The target is an elastic constant C33 of 40.6 GPa, within 6.0 GPa, among 9 crystals that contain gold. Each candidate is calculated in turn with WC, using SIESTA.

The table lists the mean nearest-neighbour distance for each candidate, known from earlier calculations.

```
candidate   structure  mean nearest-neighbour distance (Å)
InAu        NiAs type                               2.8254
CuAuI2           P3m1                               2.6516
Cs2AuBiBr6     P4/mmm                               3.0007
BaAu2O2      I4_1/amd                               2.1523
BaAu2Se2       I4/mmm                               2.9157
Y2AuO4         I4/mmm                               2.1777
Zn3Au           P-6m2                               2.6455
AuSn        NiAs type                               2.8400
NaAuCl2        P4/mmm                               2.7342
```

Earlier results for crystals that contain gold show that those with a larger mean nearest-neighbour distance mostly have a lower elastic constant C33. This guides the choice among the candidates.

For InAu, the first candidate, the calculation gives 129.0 GPa. Too high a value calls for a larger mean nearest-neighbour distance. The candidate Cs2AuBiBr6, with 3.0007 Å, is calculated next and gives 43.4 GPa. With this result, the crystal sought has been found, and the search stops after two runs.